This section describes how I searched for the biaxial strain in the (001) plane at which the density of states near the Fermi level of NbH (I4/mmm) equals 0.484 states/eV per atom within 0.004 states/eV per atom, with calculations at the LDA level in GPAW 26.7.0. The structures used here are those obtained from an earlier relaxation with r2SCAN. Only -1.5, -0.75, 0, +0.75 and +1.5 % can be used as settings.

I started at 0 %, which gives 0.539 states/eV per atom. This is above the target, and a single run does not show which way to go, so I made a second run at +1.5 %. It gives 0.482 states/eV per atom. This falls within the tolerance, which ends the search after two runs.